The task is to find the pressure that brings the lattice parameter a of CdO (CsCl type) to 2.8646 Å within 0.0030 Å. I use r2SCAN in VASP 6.6.1 for each run. Runs are only possible at 0, 3, 6 and 12 GPa.

A first run at 0 GPa yields 2.8999 Å.
So far the value is too high. From physics, pressure usually shortens the lattice parameters. I therefore continue with 3 GPa, and the result is 2.8818 Å.
From the last two points, a straight line gives roughly 5.9 GPa. The closest setting I can use is 6 GPa, and it gives 2.8653 Å.
With this I have met the target of 2.8646 Å after three runs.

The table below lists every run I made, in the order I made them.

```
pressure (GPa)	a (Å)
0	2.8999
3	2.8818
6	2.8653
```